Using VASP at the r2SCAN+rVV10 level, I search 12 crystals that contain tungsten for a mean nearest-neighbour distance of 1.9082 Å, with a tolerance of 0.0200 Å, calculating one candidate at a time.

Below, the candidates are listed with their mean atomic mass, which is already known.

| candidate | mean atomic mass (u) |
|---|---|
| Ta3W2C5 (R-3m) | 97 |
| WO3 (P6/mmm) | 58 |
| W4TeSe3S4 (Pm) | 102 |
| NbW (Cmmm) | 138 |
| W4Te3Se3S2 (P3m1) | 118 |
| AlW3 (P2/m) | 145 |
| Nb2WMoS8 (Pmm2) | 60 |
| WMo3Te5Se3 (Pm) | 112 |
| WS2 (R3m) | 83 |
| NbWSeS3 (P3m1) | 75 |
| TaWMo2Se8 (P-6m2) | 99 |
| NbW2MoSe8 (P-6m2) | 99 |

Since earlier results for crystals that contain tungsten mostly pair a higher mean atomic mass with a larger mean nearest-neighbour distance, I use the mean atomic mass to pick which candidate to try. I start with NbW2MoSe8, whose mean nearest-neighbour distance comes out as 2.5496 Å. With the result above the target, I move to Nb2WMoS8, whose mean atomic mass of 60 u is lower. The calculation gives 2.4352 Å. The value lies above the target, so I select WO3, with a lower mean atomic mass of 58 u. I find 1.9036 Å. The value agrees with 1.9082 Å within the tolerance, so this crystal is the answer to the search.